The task is to find the pressure at which the mean nearest-neighbour distance of Si9Ge (Cm) reaches 2.33 Å, within 0.01 Å. We answer this with SevenNet-l3i5 calculations in SevenNet. Only the settings 0, 1.5, 3 and 6 GPa can be used for runs.

At 1.5 GPa, the first calculation gives 2.36 Å. The next run uses 3 GPa. It was chosen because the value so far is too high and because pressure usually brings the atoms closer together. The result is 2.35 Å. Fitting a straight line to the last two runs places the target at about 6.0 GPa. We take 6 GPa, the nearest available setting, which yields 2.33 Å. That is close enough to 2.33 Å to fall within the tolerance, and the search stops after three runs.